The question is which of 12 crystals that contain cobalt has a density of states near the Fermi level of 0.903 states/eV per atom, within 0.040 states/eV per atom. The density of states near the Fermi level is calculated for one candidate at a time with PBEsol in SIESTA.

From earlier calculations, the mean nearest-neighbour distances of the candidates are as follows.

| candidate | structure | mean nearest-neighbour distance (Å) |
|---|---|---|
| CoPd3Si3Ge | Pm | 2.3825 |
| CoRu | Pmm2 | 2.4873 |
| Mn5Co4Pt | P4/mmm | 2.4686 |
| MnFe2Co | Pmmm | 2.4206 |
| CoPtRuSi6 | Imm2 | 2.3303 |
| CoCu2Ag | Pmm2 | 2.5323 |
| FeCo7 | P4/mmm | 2.4365 |
| LaCo2B2 | I4/mmm | 2.1911 |
| AlCo4Ge3 | R3 | 2.3596 |
| MnFe2Co | Cmmm | 2.4142 |
| Co2Pt2Si3Ge | Pm | 2.3379 |
| TiAl4CoNi2 | Pmmm | 2.5031 |

The choice draws on earlier results for crystals that contain cobalt: those with a larger mean nearest-neighbour distance mostly show a higher density of states near the Fermi level.

1. A first calculation, for LaCo2B2, yields a density of states near the Fermi level of 0.431 states/eV per atom.
2. This is too low, so a crystal with a larger mean nearest-neighbour distance is next: CoPtRuSi6, with 2.3303 Å. It gives 0.220 states/eV per atom.
3. With CoPtRuSi6, the result moves away from the target, so the mean nearest-neighbour distance cannot be all that matters. The search proceeds. With the result too low, TiAl4CoNi2 is chosen for its larger mean nearest-neighbour distance of 2.5031 Å. It yields 0.681 states/eV per atom.
4. Since the result is below the target, the next candidate has a larger mean nearest-neighbour distance. The choice is CoCu2Ag (2.5323 Å), which gives 0.899 states/eV per atom.

Here the search stops, since this crystal meets the target within the tolerance.